The aim is to find the share of Re replaced by V at which the volume per atom of AlRe3 (Fm-3m) reaches 14.00 Å³, within 0.03 Å³. This is determined from PBE calculations in CP2K. Only the following settings can be computed: 0, 33.3, 66.7 and 100 %.

At 0 %, the first calculation gives 14.57 Å³. The first run used the setting at one end of the range. Its value was too high. Only settings on one side are left, so 66.7 % is next. It gives 14.00 Å³. This run is within the tolerance. No further settings are tried.